This section seeks the share of Te replaced by Se at which BeTe (zinc blende) attains a density of 4.801 g/cm³, to within 0.040 g/cm³, using PET-MAD-S 1.6+D3(BJ) as implemented in UPET 0.3.1. Calculations are available only at 0, 25, 50, 75 and 100 %, so the answer can be given only in terms of these settings.

Starting at 25 %, the first run returns 4.967 g/cm³. This is too high, and a single run does not show in which direction the setting should move, so a second run is made at 75 %, giving 4.573 g/cm³.

Drawing a straight line through the two most recent runs places the target at roughly 46 %, so the next run is made at the nearest available setting, 50 %, and gives 4.791 g/cm³. This falls within the tolerance around the target of 4.801 g/cm³, so the search closes after three runs.